For Al2NiRh (P4/mmm), runs with MACE-MPA-0 in MACE 0.3.16 were used to locate the pressure that gives a volume per atom of 12.524 Å³ ± 0.020 Å³. Results exist for the settings 0, 1.5, 3, 4.5 and 6 GPa only. Intermediate settings were not computed.

The run at 0 GPa, the first of the series, gives 12.804 Å³. As pressure lowers the volume per atom, and the value obtained so far was too high, the search continued with 1.5 GPa. The result was 12.701 Å³. A linear estimate from the last two results places the target near 4.1 GPa. The closest setting, 4.5 GPa, gives 12.510 Å³. This is within the tolerance, and the search ends here.